The goal is to find, among 15 crystals with the zinc-blende structure, one with a minimum direct gap of 5.11 eV ± 0.20 eV. Each candidate is calculated with r2SCAN in VASP. Structures come from an earlier relaxation with PBEsol. The mean atomic mass is available for each candidate beforehand:

| candidate | mean atomic mass (u) |
|---|---|
| CdTe | 120 |
| GaP | 50 |
| CdSe | 96 |
| ZnS | 49 |
| AlP | 29 |
| AlAs | 51 |
| GaSb | 96 |
| BeSe | 44 |
| SiC | 20 |
| GaN | 42 |
| BN | 12 |
| BP | 21 |
| ZnSe | 72 |
| CdS | 72 |
| CuI | 95 |

Earlier results for crystals with the zinc-blende structure show that those with a higher mean atomic mass mostly have a smaller minimum direct gap. This guides the choice of the next candidate. Starting with CdS, we obtain a minimum direct gap of 1.60 eV. The result is below the target. We move to a lower mean atomic mass and try BP (21 u), which gives 3.66 eV. Since the value is too low, we choose BN, whose mean atomic mass is lower at 12 u. The result is 9.56 eV. A linear estimate from the last two results points to a mean atomic mass near 19 u. The closest remaining candidate is SiC, at 20 u, with a result of 5.06 eV. This crystal matches the target of 5.11 eV, and the search ends after four runs.